We want the pressure at which the change in volume per atom of ZrTiPb2O6 (P4/mmm) reaches -3.05 %, within 0.20 %, and we find it with r2SCAN+rVV10 calculations in VASP 6.6.1. We can only run calculations at 3, 6, 9 and 12 GPa, so those are the settings we have to work with.

At 9 GPa, our first calculation gives -4.39 %.

That is too low, and one run doesn't tell us which way to go, so we try 6 GPa next, which gives -3.04 %.

Close enough: the result sits within the tolerance, so the search ends here.

An interpolation between the runs gives about 6.02 GPa for exactly -3.05 %.